Finding the pressure that gives MgZn3O4 (Cm) a chosen minimum direct gap

The aim is to find the pressure at which MgZn3O4 (Cm) has a minimum direct gap of 1.30 eV, within 0.01 eV. The runs were made with PBEsol in VASP. Only the settings 0, 2.5, 5 and 7.5 GPa are available for runs.

Starting at 0 GPa, the calculation gives 1.23 eV. The search began at the edge of the available settings, where the result came out too low. This leaves one direction open, and the run with 5 GPa gives 1.30 eV. This is within the tolerance of the target, so the search ends after two runs.